# Cd4Te2SeS (Pm): mean nearest-neighbour distance against biaxial strain in the (001) plane

Task: find the biaxial strain in the (001) plane at which Cd4Te2SeS (Pm) has a mean nearest-neighbour distance of 2.6028 Å, within 0.0040 Å. The runs use Stillinger-Weber in LAMMPS 22 Jul 2025. The available settings are -3, -1.5, 0, +1.5 and +3 %, and no others.

At 0 %, the first run gives 2.6236 Å. The current value is too high. Physics tells us that stretching a crystal usually moves its atoms apart. This points to −3 %, which gives 2.5870 Å. Draw a straight line through the last two results. It meets the target near −1.7 %. So the next run is at −1.5 %, which gives 2.6052 Å. This is within the tolerance of the target value. We stop here after three runs.